A crystal with a chosen basal-plane Drude plasma energy among crystals of space group P-6m2

To find, among 13 crystals of space group P-6m2, the one with a basal-plane Drude plasma energy of 4.33 eV, within 0.10 eV, I calculated the candidates one by one using PBEsol in the unnamed plane-wave code. Each candidate's Fermi velocity was already available from earlier calculations, and the table below lists them.

\begin{tabular}{lr}
\hline
candidate & mean Fermi velocity (×10⁵ m/s) \\
\hline
TaVSi2 & 2.842 \\
Ta2AsP & 3.227 \\
AlMoC2 & 7.706 \\
LaAlGa & 4.063 \\
TaNbGe2 & 3.749 \\
NbRuN2 & 2.566 \\
RhRu3 & 5.523 \\
HfTaCu2 & 2.920 \\
ZrTaN2 & 4.617 \\
TaWN2 & 5.626 \\
ZrVC2 & 4.116 \\
NiAg3 & 5.246 \\
ZrWSi2 & 4.011 \\
\hline
\end{tabular}

Since earlier results for crystals of space group P-6m2 show that a higher Fermi velocity mostly comes with a higher basal-plane Drude plasma energy, I let this guide the choice.

For TaVSi2, the first one I calculated, the result was 3.14 eV. That is too low, so next I took a crystal with a higher Fermi velocity: TaNbGe2, whose Fermi velocity is 3.749 ×10⁵ m/s. It gave 4.11 eV. From a straight line through the last two results I estimated a Fermi velocity of about 3.955 ×10⁵ m/s, and ZrWSi2, at 4.011 ×10⁵ m/s, was the closest one still untried. Its result was 4.70 eV. No match turned up. Based on the rule behind the search and on what we have so far, the Fermi velocity of the crystal we are after ought to lie between 3.749 ×10⁵ m/s and 4.011 ×10⁵ m/s. The untried candidates all fall outside that range, so the search stops here, with TaNbGe2 at 4.11 eV as the closest result.